At what biaxial strain in the (111) plane does the density of BeO (zinc blende) come to 3.011 g/cm³, within 0.008 g/cm³? Calculations with WC in Quantum ESPRESSO 7.5 provide the answer. Only a fixed set of settings could be run, namely -1.6, -0.8, 0, +0.8 and +1.6 %.

A first run at −1.6 % resulted in 3.101 g/cm³. The last result was too high, and because stretching a crystal usually lowers its density, the following run used −0.8 %. It returned 3.058 g/cm³. The last two runs, joined by a straight line, point to about +0.07 %. I therefore calculated at 0 % and obtained 3.017 g/cm³. The result meets the target of 3.011 g/cm³ within the tolerance, which ended the search after three runs.